### Determination of the share of As replaced by Sb that yields a prescribed mean nearest-neighbour distance in Al3Ga4InAs8 (Pm)

The share of As replaced by Sb at which the mean nearest-neighbour distance of Al3Ga4InAs8 (Pm) reaches 2.4572 Å, within 0.0040 Å, is sought here by calculations with PBEsol in the unnamed plane-wave code. The settings considered here are restricted to 0, 12.5, 50, 75 and 100 %.

The first run, at 50 %, yields 2.5341 Å. This value is too high, and a single run does not show in which direction to proceed, so a second run is made at 12.5 %. It gives 2.4685 Å.

Although the value moved toward the target, it did not reach it, and the search is continued at 0 %, which gives 2.4578 Å. This lies within the tolerance, and the search was concluded after three runs.

For reference, the runs discussed above are collected in the table below in the sequence in which they were carried out.

| share replaced (%) | mean nearest-neighbour distance (Å) |
|---|---|
| 50 | 2.5341 |
| 12.5 | 2.4685 |
| 0 | 2.4578 |